# Finding the biaxial strain in the plane normal to [111] at which AlN (zinc blende) reaches a target volume per atom

The task is to find the biaxial strain in the plane normal to [111] at which AlN (zinc blende) has a volume per atom of 10.31 Å³, to within 0.03 Å³. Each run uses LDA in the unnamed code. Runs can only be done at -2.5, -2.08, -1.25, -0.83, -0.42, 0, +0.42, +0.83, +1.67, +2.08 and +2.5 %. Nothing in between is available.

At 0 %, the first calculation yields 10.23 Å³.
So far the result is too low. It is known that stretching a crystal usually gives it more volume. This points to +2.5 % as the next setting, and it gives 10.66 Å³.
From a linear estimate through the last two points, the target lies near +0.47 %. The closest available setting, +0.42 %, yields 10.30 Å³.
This meets the tolerance, which ends the search after three runs.